**Gallium-doped crystals that contain oxygen: matching a target change in volume per atom**

Target: a change in volume per atom of 0.50 %, within 0.10 %. The candidates are 8 gallium-doped crystals that contain oxygen. Their change in volume per atom is calculated one by one with r2SCAN+rVV10 in the unnamed plane-wave code.

Earlier calculations supply the distance to the site's neighbours. The table gives it for every candidate.

\begin{tabular}{lrrr}
\hline
candidate & crystal structure & defect & mean distance to neighbours (Å) \\
\hline
SnO & P4/nmm & Ga-doped, cell of 32 atoms & 2.142 \\
CaTiGeO5 & C2/c & Ga-doped, cell of 32 atoms & 1.830 \\
Mg3Zn2CdO6 & P31m & Ga-doped, cell of 36 atoms & 1.863 \\
ZnMoO4 & P2/c & Ga-doped, cell of 24 atoms & 2.004 \\
TiNiO3 & R-3 & Ga-doped, cell of 40 atoms & 2.001 \\
La2MgGeO6 & R-3 & Ga-doped, cell of 70 atoms & 1.957 \\
AlPO4 & I-4 & Ga-doped, cell of 30 atoms & 1.817 \\
In2O3 & R-3c & Ga-doped, cell of 30 atoms & 2.042 \\
\hline
\end{tabular}

Among gallium-doped crystals that contain oxygen, a larger distance to the site's neighbours mostly goes with a smaller change in volume per atom. Earlier results show this. The choice of candidate follows from it.

The opening candidate is Ga-doped TiNiO3, with a result of 0.03 %. The value falls short. A smaller distance to the site's neighbours should help. Ga-doped Mg3Zn2CdO6 has 1.863 Å and gives 0.51 %. This is the crystal sought. The search is complete.